### How the biaxial strain in its plane must be set to reach the wanted ionisation energy in SnSb2Te4 (single layer)

Task: determine the biaxial strain in its plane for which the ionisation energy of SnSb2Te4 (single layer) equals 4.09 eV to within 0.02 eV, using PBEsol calculations in PySCF. The geometries used here come from relaxations with PBE. The runs are restricted to -1.2, 0, +1.2 and +2.4 %, and no other settings are available.

At 0 % the result is 4.02 eV. Since the result falls short of the target and one run gives no direction, we next try +2.4 % and obtain 4.16 eV. A straight line through the two latest results meets the target near +1.2 %, so the next run is at +1.2 %: 4.08 eV. That is close enough to the target, so we stop here.